# The lattice parameter a of Cd2SeS (P-4m2) as a function of share of Cd replaced by Zn

We look for the share of Cd replaced by Zn that brings the lattice parameter a of Cd2SeS (P-4m2) to 4.289 Å, to within 0.020 Å, calculating with PET-OMat-S in UPET. Only the settings 0, 25, 50, 75 and 100 % were available for the calculations.

At 75 %, the first calculation gives 4.040 Å. The result falls short of the target, and one run gives no direction, so the next run is at 100 %. It gives 3.955 Å. The straight line through the last two points meets the target at roughly 2 %. At 0 %, the closest available setting, the result is 4.290 Å. The result is within the tolerance, so the search is complete after three runs in total.